For TaWN2 (P3m1), the task is to tune the biaxial strain in the (0001) plane until the density of states near the Fermi level is 0.619 states/eV per atom to within 0.008 states/eV per atom. The calculations were done with PBE in VASP 6.6.1. For reference, the setup only allows runs at 0, +1.5, +3 and +4.5 %.

I started at 0 % and got 0.776 states/eV per atom. Since the first run used an extreme setting and its value was too high, the search can only move one way from there. The next run, with +3 %, gave 0.663 states/eV per atom. A straight-line fit to the last two runs points to about +4.2 %. The nearest setting is +4.5 %, with a result of 0.618 states/eV per atom. That sits within the tolerance of the target, so no further runs are needed. Total: three runs.